**Finding the strain along [110] under uniaxial stress that gives Al4CuRh (I422) the wanted uniaxial stress**

At which strain along [110] under uniaxial stress does Al4CuRh (I422) have a uniaxial stress of -1.1 GPa? We accept a deviation of 0.3 GPa. The calculations use PBE in GPAW. Only the settings -2, -1, +1 and +2 % can be used for the runs.

First we calculate at -2 %. This gives -2.6 GPa. With -1 % we get -1.3 GPa. We chose this setting because the last value was too low and more stretching needs more tensile stress. This is close enough to -1.1 GPa. We stop after two runs.